Tuning the mean nearest-neighbour distance of Fe (hcp) through the thickness of a film with (10-10) faces

The aim of this part of the work was to locate the thickness of a film with (10-10) faces for which the mean nearest-neighbour distance of Fe (hcp) equals 2.3527 Å within a tolerance of 0.0020 Å. The calculations were carried out with PET-OMAD-S in UPET 0.3.1. Since runs are possible only at 4.3, 8.5, 12.8 and 17 Å, the answer is restricted to these values.

We began at 17 Å, where the calculation yields 2.3653 Å. With the first run at the edge of the range giving too high a value, the search could continue in one direction only, and the run at 8.5 Å then gave 2.3531 Å. This value lies within the tolerance, so the search was complete after two runs.